## Candidate search for a given density of states near the Fermi level among crystals that contain tantalum

Which of 14 crystals that contain tantalum has a density of states near the Fermi level of 0.148 states/eV per atom, within 0.020 states/eV per atom? The density of states near the Fermi level is calculated with HSE06 in the unnamed code for one candidate at a time. The calculations use structures relaxed earlier with r2SCAN. Candidates and their known mean atomic mass:

```
candidate	structure	mean atomic mass (u)
Ta3WMo2	P4/mmm	153.10
TaRu3Si2	P4/mmm	90.05
Zr3TaC4	Pm-3m	62.83
TaCo2Cu	P4/mmm	90.59
Zr2TaGe6	C222	88.80
Ta4WMo5	P4/mmm	138.74
TaAl2Cu	P4/mmm	74.61
TaSiAs	P4/nmm	94.65
TaNb2Ge6	C222	89.17
TaWMo2N4	Pmm2	76.59
Ta3Mo2	I4/mmm	146.95
TaNb4CN4	P3m1	62.06
TaMoCN	Pmm2	75.73
TaWMo2P4	Pmm2	85.07
```

The choice relies on earlier results for crystals that contain tantalum: where the mean atomic mass is higher, the density of states near the Fermi level is mostly higher.

1. Starting with TaAl2Cu, the calculation gives 0.199 states/eV per atom.
2. Too high. Next is Zr3TaC4, with the lower mean atomic mass of 62.83 u, giving 0.151 states/eV per atom.

This crystal satisfies the search for 0.148 states/eV per atom. Total: two runs.